The question is at which thickness of a film with (001) faces the density of states near the Fermi level of WMo (Imma) reaches 0.610 states/eV per atom, within 0.010 states/eV per atom. It is answered by calculations with r2SCAN in GPAW 26.7.0. At settings other than 4.4, 8.9, 13.3 and 17.8 Å, no runs could be done.

The calculation at 8.9 Å serves as a starting point and gives 0.786 states/eV per atom. The result exceeds the target, and one run alone does not show which way the setting should change. A second run at 13.3 Å gives 0.614 states/eV per atom. Since this value satisfies the tolerance, the search terminates after two runs.